The question here is which of 14 crystals of three elements has an electronic permittivity of 4.6, within 0.2, with the electronic permittivity calculated for one candidate at a time at the PBEsol level in the unnamed code.

For each of the candidates, the band gap has already been calculated in earlier work, and these values are collected in the table below.

| candidate | band gap (eV) |
|---|---|
| MgP2O6 (C2/m) | 4.975 |
| Sc3Al5N8 (Pm) | 3.201 |
| AlInP2 (R3m) | 1.271 |
| SrMgC4 (Cmmm) | 1.721 |
| Th2SeN2 (I4/mmm) | 1.735 |
| YAuO2 (P6_3/mmc) | 2.586 |
| Na3LiH4 (Pm-3m) | 3.391 |
| MgSnO3 (Cmcm) | 1.989 |
| CsNbO3 (P4mm) | 1.629 |
| SrCaO2 (P4/mmm) | 3.232 |
| TaGaO4 (C2/m) | 4.188 |
| BaTe2O6 (Cmcm) | 1.909 |
| BaSrTe2 (P4/mmm) | 1.492 |
| LuYO3 (C2/m) | 4.141 |

Among crystals of three elements, earlier results indicate that a larger band gap mostly goes together with a lower electronic permittivity, which served as a guide in selecting the next candidate.

AlInP2 is taken as the first candidate and yields 9.5. The value lies above the target, which points to a candidate whose band gap is larger. For TaGaO4, with 4.188 eV, the result is 4.3. The linear estimate points to a band gap of about 4.020 eV, and among the crystals still available LuYO3, at 4.141 eV, lies closest. It gives 4.6. As this result meets the target within the tolerance, this crystal is the one being looked for, and the search was complete after three runs.